## Searching crystals of space group Immm for a target minimum direct gap

The task is to find, among 11 crystals of space group Immm, a crystal whose minimum direct gap is 3.30 eV within 0.20 eV. Calculations with HSE06@PBE in GPAW 26.7.0 treat one candidate after another. All structures were taken after a relaxation with PBEsol. The mean atomic mass of each candidate is already known and listed below.

| candidate | mean atomic mass (u) |
|---|---|
| SiGe2SnO8 | 35.00 |
| K4NaCl5 | 35.66 |
| Pb5SeS4 | 124.32 |
| Li5BrCl4 | 25.64 |
| Ca2ZnF6 | 28.84 |
| HfGe3O8 | 43.70 |
| Si3SnO8 | 27.58 |
| Y4InN5 | 54.05 |
| NaO | 19.49 |
| SiGe3O8 | 31.16 |
| K3Na2Cl5 | 34.05 |

Previous work on crystals of space group Immm shows that their mean atomic masses and minimum direct gaps mostly move in opposite directions, which guides the selection.

First comes Ca2ZnF6, whose minimum direct gap is 7.73 eV.

This is too high, so a crystal with a higher mean atomic mass is next: Y4InN5, with 54.05 u. It gives 2.03 eV.

The last two results, joined by a straight line, reach the target at a mean atomic mass of about 48.43 u. Next comes HfGe3O8, the closest left at 43.70 u, which gives 3.38 eV.

That settles the search: this crystal is the one wanted.